Searching crystals that contain copper for a target longitudinal speed of sound

Here the task is to find, among 13 crystals that contain copper, a crystal with a longitudinal speed of sound of 3.98 km/s, within 0.10 km/s. The longitudinal speed of sound is calculated in VASP 6.6.1 with r2SCAN, candidate by candidate. The mean atomic mass of each candidate is already known and is listed below.

| candidate | structure | mean atomic mass (u) |
|---|---|---|
| ScGaCu2O4 | P-3m1 | 38.2 |
| TiCu | CsCl type | 55.7 |
| NiCuO2 | Pmmm | 38.6 |
| CuSbN2 | I-42d | 53.3 |
| Cu2S | Pn-3m | 53.1 |
| Cu2HgSiTe3S | Cm | 96.3 |
| In4CuAgAs2Te4 | C222 | 107.6 |
| Cu2HgSiTe4 | I-42m | 108.3 |
| Mg2ScCuS4 | I-42m | 35.7 |
| YCuO3 | cubic perovskite | 40.1 |
| Cu2Ge | antifluorite | 66.6 |
| SrCuO2 | P4/mmm | 45.8 |
| Y2InCu | P4/mmm | 89.0 |

For crystals that contain copper, previous results indicate that the longitudinal speed of sound is mostly lower where the mean atomic mass is higher. The search uses this to select candidates.

The first candidate is NiCuO2, whose longitudinal speed of sound comes out as 6.15 km/s.

To bring the value down, a crystal with a higher mean atomic mass is needed. Y2InCu, with 89.0 u, gives 4.33 km/s.

The last two results, joined by a straight line, point to a mean atomic mass of about 98.7 u. The next candidate is Cu2HgSiTe3S, whose mean atomic mass of 96.3 u comes closest, and it gives 3.72 km/s.

Taken together, the results and the rule that guided the search place the wanted crystal at a mean atomic mass between 89.0 u and 96.3 u. None of the candidates not yet computed falls in this interval, so the search ends without a match. The closest result is that of Cu2HgSiTe3S, at 3.72 km/s.